Calculations with optB88-vdW in SIESTA are used to determine the shear strain between [010] and [100] at which CoCuAgSn (Pmmm) has a mean nearest-neighbour distance of 2.655 Å, within 0.003 Å. Calculations are available only at 0, +1.5, +3 and +4.5 %, so the question can be answered only for these settings.

A first calculation is made at 0 % and gives 2.676 Å. Because the opening run at the extreme end of the range already produced a value above the target, the search could move in one direction only. At +1.5 % the result was 2.656 Å. This lies within the tolerance, and the search ends.